Using UPET with PET-MAD-S 1.6, we calculate the maximum zone-centre phonon frequency without LO shift of 9 crystals of space group Imm2 one at a time until one comes within 10 cm⁻¹ of 221 cm⁻¹. Each candidate's volume per atom has been calculated before, and the values are gathered here.

| candidate | volume per atom (Å³) |
|---|---|
| Al5As3P2 | 21.930 |
| In5Sb2As3 | 30.872 |
| TaNbAsP | 16.653 |
| Al2GaSb2P | 26.052 |
| GeSn3C2 | 21.523 |
| In5As4P | 27.854 |
| Ti2Mo2CN | 12.416 |
| Ga2BP3 | 16.977 |
| In2MoB2 | 15.570 |

The choice is guided by earlier results for crystals of space group Imm2: those whose volume per atom is larger mostly have a maximum zone-centre phonon frequency without LO shift that is lower.

The search opens with Ti2Mo2CN, and its maximum zone-centre phonon frequency without LO shift is 671 cm⁻¹. The last result is too high, which points to a crystal with a larger volume per atom. For Al2GaSb2P, with 26.052 Å³, we get 412 cm⁻¹. Since the result is above the target, the next candidate should have a larger volume per atom. We pick In5Sb2As3 (30.872 Å³), which gives 216 cm⁻¹. This crystal fits the target of 221 cm⁻¹, which ends the search.